Searching films that contain bromine for a target electron affinity

This memo tracks a search through 8 films that contain bromine for an electron affinity of 1.68 eV, within 0.10 eV. Each candidate is run separately with PBE0@PBE in GPAW. Structural relaxation was done separately and earlier, with PBEsol. We already have the band gap of every candidate from earlier calculations. The table sums it up.

| candidate | crystal structure | film | band gap (eV) |
|---|---|---|---|
| CsK3Na2Br6(11-20) | – | 7 Å, Na at the surface | 5.72 |
| Cs2PtBr6(110) | Fm-3m | 15.0 Å | 3.10 |
| KBrO3(11-20) | – | 12 Å, O at the surface | 6.30 |
| LiSbBr2F2(100) | Pmn2_1 | 7.8 Å | 4.86 |
| Si3Br(111) | – | 9 Å, H-capped, Br at the surface | 2.16 |
| RbBr(110) | rock salt | 14.5 Å | 5.70 |
| Ca2BrCl3(11-20) | P-6m2 | 11.8 Å | 6.13 |
| K2SeBr2O5(11-20) | – | 12 Å, Se at the surface | 4.18 |

For films that contain bromine, earlier results point to a trend: as the band gap goes up, the electron affinity mostly goes down. So a larger band gap suggests a smaller electron affinity, and we pick accordingly.

The first candidate is Cs2PtBr6(110), and its electron affinity comes out at 4.51 eV. Too high. Next is KBrO3(11-20), whose band gap is larger at 6.30 eV, and it gives 1.64 eV. So this is the one, and the search ends here.